Search over biaxial strain in the (001) plane for a chosen density of Si2GeN4 (P2_1/m)

Target for Si2GeN4 (P2_1/m): a density of 3.822 g/cm³, within 0.010 g/cm³. I vary the biaxial strain in the (001) plane and calculate each setting with PBEsol in VASP 6.6.1. The settings available to me are -3, -1.5, 0, +1.5 and +3 %, and no others.

The first setting I try is 0 %. Result: 3.959 g/cm³.

Stretching a crystal usually lowers its density. With the current value too high, that points me to +3 %, and the run there gives 3.818 g/cm³.

That is inside the tolerance, and I need no further runs.

From interpolation between the runs, 3.822 g/cm³ itself would fall at about +2.91 %.